## Pressure and the mean nearest-neighbour distance of Au2SiP2 (Cmcm)

This section determines the pressure at which the mean nearest-neighbour distance of Au2SiP2 (Cmcm) reaches 2.2756 Å, within 0.0010 Å. The question is answered by calculations with PET-OMAD-S in UPET. For this purpose, computations are limited to the values 0, 1.5, 3 and 4.5 GPa.

A first calculation is carried out at 0 GPa and returns 2.2829 Å. It is known that pressure usually brings the atoms closer together. As the value at this stage is too high, the search proceeds to 1.5 GPa, which gives 2.2752 Å. The value falls within the accepted tolerance, which brings the search to an end after two runs. Interpolating between the calculated points, the target of exactly 2.2756 Å would be reached at approximately 1.42 GPa.